# A search over pressure for the wanted density of Li5BrCl4 (I4/mmm)

Which pressure brings the density of Li5BrCl4 (I4/mmm) to 2.95 g/cm³? We accept anything within 0.04 g/cm³. To find out, we run PBEsol in the unnamed plane-wave code. There are runs at 0, 4, 8, 12 and 16 GPa. Those are the only settings we can use.

Start with 4 GPa. The value comes out at 2.76 g/cm³. The value came out too low. What we know is that pressure raises the density. So 12 GPa is the sensible next step. It gives 3.13 g/cm³. The last two runs define a straight line. That line reaches the target around 8.1 GPa. So we go to 8 GPa, which gives 2.96 g/cm³. That is close enough to the target. The search took three runs.